Goal: find which of 9 films with (001) faces that contain copper has a net spin moment per atom of 1.124 μB, within 0.020 μB. We calculate the net spin moment per atom one candidate at a time with PBE in GPAW 26.7.0.

For each candidate, the density of states near the Fermi level is already known from earlier calculations. The table collects these values.

\begin{tabular}{lrrr}
\hline
candidate & crystal structure & film & DOS within 0.2 eV of the Fermi level (states/eV per atom) \\
\hline
Fe2CuAuP2(001) & – & 8 Å, P at the surface & 1.081 \\
Co5Cu2(001) & – & 12 Å, Cu at the surface & 1.023 \\
Fe2CuAuSb2(001) & – & 8 Å, Sb at the surface & 1.046 \\
Fe2CuAuBi2(001) & – & 8 Å, Bi at the surface & 1.042 \\
NiCu3Pt(001) & – & 13 Å, Ni at the surface & 0.988 \\
FeNiCu3(001) & – & 11 Å, Fe at the surface & 0.722 \\
CoCu2(001) & – & 11 Å, Co at the surface & 0.899 \\
Co2Cu(001) & P2/m & 18.5 Å & 1.067 \\
MnCu5(001) & P2/m & 19.0 Å & 0.450 \\
\hline
\end{tabular}

Earlier results for films with (001) faces that contain copper show that those with a higher density of states near the Fermi level mostly have a larger net spin moment per atom. This guides the choice of candidates.

Starting candidate Fe2CuAuBi2(001). Result: 0.893 μB. Since the value is too low, we try Fe2CuAuP2(001), which has a higher density of states near the Fermi level (1.081 states/eV per atom). Result: 1.130 μB. That matches 1.124 μB, and the search ends with this crystal after two runs.